**The biaxial strain in its plane at which GeBi2Te4 (single layer) reaches a given electron affinity**

At which biaxial strain in its plane does the electron affinity of GeBi2Te4 (single layer) reach 4.122 eV, within 0.020 eV? Calculations with HSE06@PBE in GPAW answer this. The geometry of each crystal comes from an earlier relaxation with PBEsol, which is a different method from the one used here. Only a discrete set of settings can be examined here, namely 0, +1, +2 and +3 %.

Starting at 0 %, we find 3.953 eV. A value that is too low at the very edge of the range leaves only one side to search. Of the settings on that side, +2 % comes next. It gives 4.276 eV. A linear estimate from the last two runs places the target near +1.0 %. We take the nearest available setting, +1 %, and obtain 4.120 eV. That is within the tolerance, and the search stops here.